Among 14 crystals that contain lithium, a crystal is sought with a band gap of 3.143 eV, within a tolerance of 0.100 eV. The band gap of each candidate is calculated in turn with LDA, using the unnamed code.

The volume per atom of each candidate is known from earlier calculations and is listed below.

| candidate | volume per atom (Å³) |
|---|---|
| RbLiTaNbO6 (R3m) | 12.439 |
| Li3Sb (P6_3/mmc) | 18.305 |
| LiTa2AgO6 (R32) | 11.032 |
| Na2Li2TaNb3O12 (R3) | 10.940 |
| LiBiSO (P4/nmm) | 15.567 |
| LiFeSeS (P3m1) | 17.071 |
| Li2BiSbO6 (P4/m) | 11.683 |
| LiNbO3 (R3c) | 10.146 |
| LiFeTeS (P3m1) | 18.628 |
| Li3PSeS3 (Cm) | 19.021 |
| LiTaO3 (R-3c) | 10.288 |
| LiHf2 (I4/mmm) | 19.483 |
| LiAg7 (Fm-3m) | 15.736 |
| LiAuSb (P4/nmm) | 21.036 |

In earlier results for crystals that contain lithium, the volume per atom and the band gap mostly move in opposite directions, those with a larger volume per atom having a smaller band gap. This serves as a guide to the choice.

The search begins with Li2BiSbO6, whose band gap is calculated to be 0.255 eV. Being too low, this value points to a crystal with a smaller volume per atom. LiNbO3, with 10.146 Å³, is calculated next and gives 3.501 eV. The last two results, joined by a straight line, point to a volume per atom of about 10.316 Å³. This is best matched among the remaining candidates by LiTaO3 (10.288 Å³), for which the value is 3.295 eV. Since the value exceeds the target, the next candidate should have a larger volume per atom. The choice falls on Na2Li2TaNb3O12 (10.940 Å³), which gives 3.177 eV. This identifies the crystal sought, and the search concludes after four runs.